This memo describes a search for the biaxial strain in the (10-10) plane at which TiCoSn (P6_3/mmc) has a mean nearest-neighbour distance of 2.6391 Å, within 0.0005 Å. Each run is a calculation with PBE in VASP. Runs are possible at 0, +0.5, +1 and +1.5 % and at no other setting.

The first run, at 0 %, gives 2.6292 Å.
So far the result is too low. It is known that stretching a crystal usually moves its atoms apart, and this points to +1 % as the next setting. That run gives 2.6354 Å.
From the last two runs, a linear estimate places the target near +1.60 %. The run at +1.5 %, the nearest available setting, gives 2.6390 Å.
This is within the tolerance, so the search ends here after three runs.

The following table gives each run in turn, in the same order as the calculations were done.

| strain (%) | mean nearest-neighbour distance (Å) |
|---|---|
| 0 | 2.6292 |
| 1 | 2.6354 |
| 1.5 | 2.6390 |